Selecting from crystals that contain ruthenium by maximum zone-centre phonon frequency without LO shift

We search 12 crystals that contain ruthenium for one with a maximum zone-centre phonon frequency without LO shift of 457.5 cm⁻¹ to within 20.0 cm⁻¹. Candidates are calculated one after another using PBE in the unnamed code.

For all candidates, the mean atomic mass is known in advance, as given in the following table.

| candidate | structure | mean atomic mass (u) |
|---|---|---|
| NiRu3 | P-6m2 | 90.5 |
| HfRuN2 | P-6m2 | 76.9 |
| Sr2TiRuO6 | I4/m | 42.0 |
| LaRu2As2 | I4/mmm | 98.2 |
| Sc2Co3Ru3C2 | P-4m2 | 59.4 |
| TiTaNb5Ru7 | Amm2 | 100.1 |
| ZrRuPb2O6 | P4/mmm | 70.3 |
| LiZn2Ru | Heusler | 59.7 |
| TaAlRu2 | P4/mmm | 102.5 |
| CoRuSi4 | P4/mmm | 45.4 |
| Al5NiPt2Ru2 | P4mm | 78.6 |
| GdPdRuSi2 | I-4m2 | 84.2 |

In crystals that contain ruthenium, as earlier results show, those with a higher mean atomic mass mostly have a lower maximum zone-centre phonon frequency without LO shift. The search is directed accordingly.

1. A first calculation for Sr2TiRuO6 yields 763.0 cm⁻¹.
2. Since the result is too high, the next candidate should have a higher mean atomic mass. We choose Al5NiPt2Ru2, with 78.6 u, and obtain 373.0 cm⁻¹.
3. From the last two results, a linear estimate suggests a mean atomic mass of about 70.7 u. We therefore calculate ZrRuPb2O6, whose mean atomic mass of 70.3 u is the closest left, and obtain 695.7 cm⁻¹.
4. A linear estimate from the last two results places the target near a mean atomic mass of 76.4 u. The closest remaining candidate is HfRuN2 (76.9 u), which yields 578.9 cm⁻¹.

For the wanted crystal, the guiding rule and the computed results point to a mean atomic mass in the range from 76.9 u to 78.6 u. None of the candidates not yet tried lies within that range, and so the search stops after the four runs. The nearest value we obtained was 373.0 cm⁻¹, for Al5NiPt2Ru2.